Matching a target ionisation energy among films with (100) faces

Among 16 films with (100) faces, which one comes to an ionisation energy of 6.22 eV, within 0.10 eV? To find out, PBE calculations are run in VASP, one crystal at a time. For each candidate, the band gap is already available from earlier work. The table lists them.

| candidate | crystal structure | film | band gap (eV) |
|---|---|---|---|
| LiNO2(100) | Imm2 | 9.9 Å | 2.59 |
| ZrO2(100) | Pca2_1 | 5.3 Å | 3.76 |
| GeO2(100) | Pbcn | 4.4 Å | 2.08 |
| YAlGaN3(100) | P2_1 | 15.3 Å | 1.97 |
| Ga3SbAsP(100) | Imm2 | 4.1 Å | 0.84 |
| GaIn4As5(100) | Imm2 | 8.6 Å | 0.84 |
| SiGe4(100) | C2/m | 17.4 Å, H-capped | 0.59 |
| Al5AsP3N(100) | – | 8 Å, N at the surface | 1.27 |
| ZnGeN2(100) | Pna2_1 | 13.8 Å | 0.99 |
| Sc3AlIn2N6(100) | C2/m | 20.3 Å | 1.49 |
| GaIn4As3P2(100) | Imm2 | 4.2 Å | 1.29 |
| In5Sb2As3(100) | Imm2 | 4.5 Å | 1.27 |
| Al3SbAs2(100) | I-4m2 | 4.2 Å | 1.43 |
| InHO2(100) | Pmn2_1 | 8.3 Å | 1.40 |
| Ga2O3(100) | C2/m | 6.1 Å | 2.04 |
| AlGaInN3(100) | – | 10 Å, Ga at the surface | 1.03 |

Earlier results for films with (100) faces show that those with a larger band gap mostly have a higher ionisation energy. This guides the choice of the next candidate. The first candidate is LiNO2(100), with an ionisation energy of 6.37 eV. Above the target. Next is GeO2(100), with a band gap of 2.08 eV, which is smaller. The calculation gives 8.02 eV. GeO2(100) does not follow the rule of thumb: its result is further from the target. Other factors besides band gap play a part, so we go on. Since the value lies above the target, we take Ga3SbAsP(100), whose band gap is smaller at 0.84 eV. Its result is 4.72 eV. A straight line through the last two results puts the target at a band gap of about 1.40 eV. Of the crystals left, InHO2(100) comes nearest, at 1.40 eV, and gives 6.25 eV. Since this lies within the tolerance, the search ends with this crystal.